# Pressure and the density of Ga2In2Se3S (P3m1)

The question addressed here is at which pressure the density of Ga2In2Se3S (P3m1) comes to 5.39 g/cm³, allowing a deviation of 0.01 g/cm³. Calculations with PET-MAD-S 1.6+D3(BJ), run in UPET 0.3.1, are used to answer it. Calculations in this data set can be run only at 0, 0.5, 1 and 2 GPa, and no intermediate settings are available.

At 0.5 GPa, the starting point, the calculation yields 5.18 g/cm³. The value so far was too low, and since pressure raises the density, the search moved to 1 GPa, which gave 5.25 g/cm³. Drawing a straight line through the two most recent results puts the target at about 2.00 GPa. The closest setting that can be used is 2 GPa, which gives 5.38 g/cm³. With this the search was complete, since the result is within the tolerance.